Calculations with UPET, using PET-OMAD-S, are employed to determine the biaxial strain in the (0001) plane at which the mean nearest-neighbour distance of V2AlC (P6_3/mmc) equals 2.171 Å to within 0.001 Å. Calculations are, however, available only at -2, -1, 0, +1 and +2 %, so the answer must be drawn from these settings alone.

The first run, at 0 %, gives 2.177 Å. It is known that stretching a crystal usually moves its atoms apart. As the result obtained so far is too high, the search moves accordingly to -2 %, where the value is 2.164 Å. A linear estimate from the last two points places the target near -0.9 %, so the next run is at -1 %, the closest setting available. It gives 2.171 Å. This agrees with the target of 2.171 Å to within the tolerance, and the search ends after three runs.